A target width of the top valence band of 1.08 eV for SrTiO3 (cubic perovskite), within 0.01 eV, is approached by varying the isotropic strain, with each run computed using PBEsol in the unnamed plane-wave code. Runs could be performed at -3, -2.4, -1.2, -0.6 and 0 % only.

The search is started at 0 %, where 1.05 eV is obtained.

The value from the first run at an extreme setting was found to be too low, which left settings on one side only. -1.2 % was taken next and gave 1.08 eV. The target of 1.08 eV is thus met within the tolerance, and no further runs were required.